Finding the strain along [0001] under uniaxial stress that gives Mn3FeSi4 (R3) the wanted mean nearest-neighbour distance

At what strain along [0001] under uniaxial stress does the mean nearest-neighbour distance of Mn3FeSi4 (R3) come to 2.2850 Å, within 0.0005 Å? This is settled by calculations with MACE using MACE-MPA-0. Only the settings -1, 0, +1 and +2 % are accessible to the calculations, which restricts the comparison to these points.

The search begins at -1 %, where the result is 2.2794 Å. The result so far was too low, and since stretching a crystal usually moves its atoms apart, the next run used 0 %, which gave 2.2817 Å. Drawing a straight line through the last two points suggests roughly +1.4 %, so the run is made at the nearest setting, +1 %, which yields 2.2848 Å. As this result falls within the tolerance around the target of 2.2850 Å, the search stopped at this point.